### Which biaxial strain in the (100) plane gives RbN2 (I4/mmm) the wanted Fermi velocity

At what biaxial strain in the (100) plane does the Fermi velocity of RbN2 (I4/mmm) reach 3.32 ×10⁵ m/s, within 0.01 ×10⁵ m/s? Calculations with r2SCAN in VASP answer the question. The calculations could be run only at -1.5, -0.75, 0, +0.75 and +1.5 %.

The search begins at +0.75 %, which gives 3.27 ×10⁵ m/s.

Too low, then. One point alone does not reveal the direction, so the next run is at −0.75 %. It returns 3.37 ×10⁵ m/s.

By a linear estimate, the target lies near 0.00 %. The next run uses the closest setting, 0 %. It returns 3.32 ×10⁵ m/s.

That counts as a match for 3.32 ×10⁵ m/s. The search stops after three runs.